This search looks among 13 films that contain aluminium for one with an electron affinity of 3.712 eV, within 0.070 eV. Candidates are calculated one by one with HSE03 in VASP 6.6.1. Relaxation of the structures was done earlier, with PBEsol.

Earlier calculations give the band gap of each candidate. The table lists these values.

| candidate | crystal structure | film | band gap (eV) |
|---|---|---|---|
| Al2Ga2In2As3P3(10-10) | – | 7 Å, P at the surface | 1.8 |
| LiAlS2(11-20) | P3m1 | 11.3 Å | 3.2 |
| Y2ScAlO6(11-20) | P-6m2 | 7.0 Å | 4.3 |
| Al2AsP(11-20) | R3m | 7.9 Å | 1.7 |
| Al5As3P2(010) | Cm | 7.9 Å | 1.7 |
| AlBN2(11-20) | – | 7 Å, Al at the surface | 3.0 |
| Sc2AlIn3N6(010) | – | 10 Å, N at the surface | 1.1 |
| Al2GaSb2As(100) | Imm2 | 8.5 Å | 1.3 |
| AlGa3Sb4(010) | Cm | 10.8 Å | 0.9 |
| AlAs(10-10) | wurtzite | 6.9 Å | 2.1 |
| AlInP2(11-20) | R3m | 8.0 Å | 1.9 |
| AlGaInP3(11-20) | P3m1 | 5.9 Å | 1.0 |
| Al3InN4(010) | Cm | 8.0 Å | 2.5 |

For films that contain aluminium, earlier results link the band gap and the electron affinity. A larger band gap mostly means a smaller electron affinity. The choice of candidates follows this rule.

First, Al2Ga2In2As3P3(10-10) is calculated. The result is 3.849 eV. The value exceeds the target. AlInP2(11-20), whose band gap is larger at 1.9 eV, is calculated next. It gives 3.928 eV. The result for AlInP2(11-20) moved away from the target, against the rule of thumb. So the band gap is not all that counts. The search goes on. Since the value is too high, we move to a larger band gap. The candidate is AlAs(10-10) (2.1 eV), which gives 3.670 eV. The value fits the target within the tolerance. The search ends after three runs.